## Determination of the biaxial strain in the (10-10) plane that yields a prescribed in-plane stress in Ba2TaBiO6 (R-3)

The biaxial strain in the (10-10) plane at which the in-plane stress of Ba2TaBiO6 (R-3) reaches -3.73 GPa, within 0.40 GPa, is sought here by calculations with CHGNet 0.3.0 in the chgnet package. The settings considered here are restricted to -3, -1.5, +1.5 and +3 %.

An initial run is made at +1.5 % and results in 1.57 GPa. It is known that more stretching needs more tensile stress. With the current value too high, the calculation was therefore repeated at -3 %, which yielded -3.94 GPa. With this value, the target of -3.73 GPa is met within the tolerance, so the search was ended after two runs. Interpolated between the calculated points, exactly -3.73 GPa would be obtained at approximately -2.83 %.